Our goal is a band gap of 4.30 eV, within 0.10 eV, among 13 crystals of space group Cm. We compute the band gap of one candidate after another with HSE06@PBE in GPAW. The calculations start from crystal structures that PBEsol has already relaxed. Our starting point is the mean atomic mass of each candidate, listed below.

| candidate | mean atomic mass (u) |
|---|---|
| AlGa3O6 | 33.2 |
| AlGa5In2N8 | 44.8 |
| Cd3SeS2 | 80.1 |
| ZrSiN2O | 32.7 |
| Mg5HgSe5S | 62.4 |
| Si3PbC4 | 42.4 |
| Zn4SeS3 | 54.6 |
| Cd6SeS5 | 76.1 |
| MgZn5O6 | 37.3 |
| Cd5SeS4 | 76.9 |
| MgZn2Cd3O6 | 49.0 |
| Ge3PbTe4 | 116.9 |
| Mg3Cd4Te6Se | 97.7 |

Among crystals of space group Cm, a higher mean atomic mass mostly goes with a smaller band gap, according to earlier results. This guides our next pick. Our first choice, Mg3Cd4Te6Se, yields 2.02 eV. That is too low, so we turn to a crystal with a lower mean atomic mass: MgZn5O6, with 37.3 u. It gives 2.93 eV. The value is too low. Next comes ZrSiN2O, whose mean atomic mass of 32.7 u is lower, and it gives 4.31 eV. This crystal meets the requirement, and we end the search.